The task is to find, among 8 crystals of space group C2/m, a crystal with a shear modulus of 41 GPa, within 5 GPa. We calculate the shear modulus for one candidate after another, with PET-OMat-S in UPET.

Before starting, it helps to recall the mean nearest-neighbour distance of the candidates, known from earlier calculations:

| candidate | mean nearest-neighbour distance (Å) |
|---|---|
| Fe7Ni | 2.46 |
| Ni3Ag2Sn2 | 2.58 |
| Hf6TaB7 | 2.37 |
| LiTl2Bi3Se6 | 2.98 |
| NaY2ScS4 | 2.70 |
| FeNi6 | 2.48 |
| HfTi3C4 | 2.17 |
| FeMoB8 | 1.82 |

Earlier results for crystals of space group C2/m show that those with a larger mean nearest-neighbour distance mostly have a lower shear modulus. We use this to guide the choice of candidates.

1. The first candidate is FeNi6, and its shear modulus comes out as 93 GPa.
2. Since the value is too high, the next candidate should have a larger mean nearest-neighbour distance. We take NaY2ScS4, with 2.70 Å, which gives 44 GPa.

This crystal is the one we were looking for, so the search ends here.